Using GPAW 26.7.0 at the HSE06@PBE level, we looked for a crystal among 12 crystals of two elements whose minimum direct gap is 3.605 eV, within 0.200 eV, one calculation at a time. All structures were relaxed with r2SCAN before these calculations.

Known values of the mean atomic mass for the candidates are as follows.

| candidate | structure | mean atomic mass (u) |
|---|---|---|
| SnO2 | Fddd | 50.24 |
| LiN3 | R-3m | 12.24 |
| BaO | rock salt | 76.66 |
| SiO2 | P4_12_12 | 20.03 |
| RbN3 | P4/mmm | 31.87 |
| MgF2 | rutile | 20.77 |
| Si2Ge | P3m1 | 42.93 |
| Sn3N4 | P31c | 58.88 |
| ZnO | wurtzite | 40.69 |
| WO3 | Pbca | 57.96 |
| Ta3N5 | Cmcm | 76.61 |
| WSe3 | P4/ncc | 105.19 |

Earlier results for crystals of two elements suggest that the minimum direct gap is mostly smaller where the mean atomic mass is higher, and the search uses this as a guide.

First up is MgF2: its minimum direct gap comes out at 9.457 eV. The value is too high, so the next candidate, BaO, has a higher mean atomic mass (76.66 u). It yields 3.513 eV. This is the crystal sought, so the search ends here.